# Searching crystals that contain aluminium for a given Young's modulus

The aim is to find, among 13 crystals that contain aluminium, a crystal whose Young's modulus is 44.0 GPa, to within 8.0 GPa. Candidates are calculated one after the other using SevenNet-l3i5 in SevenNet 0.13.0. For each candidate, the mean nearest-neighbour distance is known from earlier calculations:

```
candidate	mean nearest-neighbour distance (Å)
Nb2AlCo7Mo3 (R3m)	2.4707
Al2GaIn2P5 (R3m)	2.4108
Nb3AlGa2N8 (Pm)	1.9371
Al4SbAsP2 (Pmm2)	2.4514
Y6AlGaN8 (C2/m)	2.3435
Sr2AlBiO6 (P4/mmm)	2.1236
SrAl2GaAs (P3m1)	2.7155
AlGaIn2S5O (Cm)	2.2962
Al2GaInSb2As2 (Pm)	2.5689
La3Al2GaO9 (P-3m1)	2.0656
Al2Ga5InP8 (I-4)	2.3916
La2YAl3O9 (P-3m1)	2.0411
Sc3AlCu2O8 (R-3m)	1.9884
```

Among crystals that contain aluminium, a larger mean nearest-neighbour distance has mostly gone with a lower Young's modulus in earlier results. That is a useful guide for picking the next candidate.

First up is Nb2AlCo7Mo3, with a result of 203.4 GPa. Since the result is above the target, a crystal with a larger mean nearest-neighbour distance comes next. SrAl2GaAs, at 2.7155 Å, gives 39.8 GPa. This crystal is within the tolerance, and the search is complete.